To find the pressure at which the Fermi velocity of InCuO2 (P4mm) comes to 6.28 ×10⁵ m/s (within 0.05 ×10⁵ m/s), I ran PBE calculations in GPAW 26.7.0. Runs were only possible at 0, 4, 8, 12 and 16 GPa, so the answer is limited to those points.

The first run, at 0 GPa, gives 4.79 ×10⁵ m/s.

With the first run at the end of the range already too low, the search could only move one way. Running 8 GPa gave 6.04 ×10⁵ m/s.

Right direction, not far enough. Going further to 12 GPa gives 6.13 ×10⁵ m/s.

From a linear estimate through the last two runs, the target should be near 18.7 GPa. The closest available setting, 16 GPa, gives 6.26 ×10⁵ m/s.

Done: 16 GPa gives 6.26 ×10⁵ m/s, close enough to 6.28 ×10⁵ m/s, after four runs.